A search is made among 11 crystals with the bcc structure for an elastic constant C12 of 130.59 GPa, within 8.00 GPa. One candidate at a time is calculated, with CHGNet 0.3.0 in the chgnet package.

Values of mean nearest-neighbour distance from earlier calculations are given for each candidate in the table below.

<table>
<tr><th>candidate</th><th>mean nearest-neighbour distance (Å)</th></tr>
<tr><td>Bi</td><td>3.4732</td></tr>
<tr><td>Fe</td><td>2.4657</td></tr>
<tr><td>As</td><td>2.9232</td></tr>
<tr><td>In</td><td>3.3188</td></tr>
<tr><td>Mo</td><td>2.7442</td></tr>
<tr><td>V</td><td>2.5949</td></tr>
<tr><td>Au</td><td>2.8692</td></tr>
<tr><td>Ag</td><td>2.8600</td></tr>
<tr><td>Mn</td><td>2.4225</td></tr>
<tr><td>Ta</td><td>2.8786</td></tr>
<tr><td>W</td><td>2.7586</td></tr>
</table>

Previous results for crystals with the bcc structure indicate that a larger mean nearest-neighbour distance mostly comes with a lower elastic constant C12. Candidates were chosen with this in mind.

Mn is calculated first. Its elastic constant C12 comes out as 151.41 GPa.

Since the last value exceeds the target, a candidate with a larger mean nearest-neighbour distance is chosen. V (2.5949 Å) gives 126.00 GPa.

This crystal meets the target. The search was completed in two runs.